The lattice parameter b of NbW2Mo (Pm) is to be brought to 4.5032 Å (tolerance 0.0020 Å) by varying the pressure. Each run uses PBE in CP2K 2026.2. The calculations can be done at 0, 2, 4 and 6 GPa and at no other settings.

At 0 GPa the first run gives 4.5261 Å. Value too high at this point. Because pressure usually shortens the lattice parameters, the correction points toward 4 GPa. Run at 4 GPa: 4.5038 Å. The target was 4.5032 Å, and this result is within tolerance. Done.